Pressure as a handle on the minimum direct gap of KF (rock salt)

The question is at which pressure the minimum direct gap of KF (rock salt) reaches 7.747 eV, within 0.050 eV. I answered it with r2SCAN calculations in VASP 6.6.1. Only 0, 2.5, 5, 7.5 and 10 GPa are available as settings for the runs, so intermediate values can't be checked directly.

Starting at 0 GPa, the result is 6.911 eV. That first value was too low, and because it came from the setting at the edge of the range, there's just one direction left to try. 2.5 GPa came next and gave 7.250 eV. The linear estimate from the last two runs is about 6.2 GPa. I used the nearest available setting, 5 GPa, and got 7.530 eV. A straight-line fit to the last two runs points to about 6.9 GPa. The nearest setting is 7.5 GPa, with a result of 7.777 eV. Good enough, as it's inside the tolerance, and the search ends there.